Selection of crystals of two elements by minimum direct gap

The objective is to find, among 9 crystals of two elements, a crystal whose minimum direct gap is 1.5 eV within 0.2 eV. Each candidate is calculated separately with PBE+D3 in VASP 6.6.1. Structural relaxation was carried out in advance with PBEsol, not with the method used for the values reported here.

Known values of the mean atomic mass for the candidates are as follows.

| candidate | mean atomic mass (u) |
|---|---|
| Al2O3 (C2/m) | 20.39 |
| CuH (wurtzite) | 32.28 |
| LiI (wurtzite) | 66.92 |
| SiC (wurtzite) | 20.05 |
| Si3N4 (P31c) | 20.04 |
| SrTe (rock salt) | 107.61 |
| SnC (zinc blende) | 65.36 |
| SiC (zinc blende) | 20.05 |
| BaTe3 (P-42_1m) | 130.03 |

Previous results for crystals of two elements suggest that a higher mean atomic mass is mostly accompanied by a smaller minimum direct gap. The next candidate is chosen on this basis.

Starting with SnC, the calculation yields a minimum direct gap of 0.8 eV. To raise the result, the next crystal has a lower mean atomic mass: Al2O3, at 20.39 u. Its calculation gives 4.8 eV. With the result too high, a candidate with a higher mean atomic mass is selected, namely CuH at 32.28 u. It yields 1.5 eV. The crystal sought has thus been found after three runs.